Task: tune the biaxial strain in the (001) plane until Al2CuB6 (C2/m) has a density of 4.00 g/cm³, within 0.01 g/cm³. All runs are PET-OMat-S in UPET. The available settings are limited to -3.6, -2.4, -1.2 and 0 %, and the answer must be sought among these.

Run 1 at 0 % gives 3.96 g/cm³. -1.2 % is the next setting to try, since the current value is too low and stretching a crystal usually lowers its density. It comes out at 4.00 g/cm³. This falls within the tolerance of the target, and the search ends after two runs.